Al3GaO6 (R3): choosing the strain along [0001] under uniaxial stress to reach a given band gap

I searched for the strain along [0001] under uniaxial stress at which the calculated band gap of Al3GaO6 (R3) equals 4.63 eV within 0.01 eV. All runs used PBEsol in VASP. I could run the calculations only at the following settings: 0, +1, +2 and +3 %.

At 0 %, the first calculation yielded 4.76 eV. At the extreme setting used first, the result came out too high. This left settings on one side only, and the following run, at +2 %, gave 4.63 eV. Since this value lies within the tolerance, no further runs were needed, and the search took two runs in total.